# Crystals that contain arsenic with a prescribed minimum direct gap

Task: find, among 15 crystals that contain arsenic, a crystal whose minimum direct gap is 0.977 eV (tolerance 0.060 eV). Method: PBEsol, program: SIESTA, one candidate per run. The structures used here are those relaxed with PBE. The mean atomic mass is already known for each candidate and is listed below.

```
candidate             mean atomic mass (u)
Al3Ga2AsP4 (R3m)                     41.92
Al2BAsN4 (Pm)                        24.47
GaAlAs2 (Pmn2_1)                     61.64
Al3B2As3P2 (R3m)                     38.93
Ga2In3As2P3 (Imm2)                   72.67
AlGa5As3P3 (Pm)                      57.77
Al3AsP2 (P3m1)                       36.30
ScAl2BAs4 (P3m1)                     51.18
Na5Sr2As3 (I4/mmm)                   51.50
Cs4Sb3As3 (Cm)                      112.17
Ca3Zn6BiAs3P2 (P31m)                 67.21
Al2AsP (P3m1)                        39.96
NaMnAs (P4/nmm)                      50.95
Ga3AlAs4 (P3m1)                      66.98
Al5As4P (I-4m2)                      46.56
```

Earlier results for crystals that contain arsenic show that those with a higher mean atomic mass mostly have a smaller minimum direct gap. This guides the choice of the next candidate. The first candidate is Al3AsP2. Its minimum direct gap comes out at 1.752 eV. Since the value exceeds the target, we move to a higher mean atomic mass and take GaAlAs2, whose mean atomic mass is 61.64 u. The result is 0.945 eV. This crystal meets the target 0.977 eV within the tolerance, so it is the one sought. The search ends after two runs.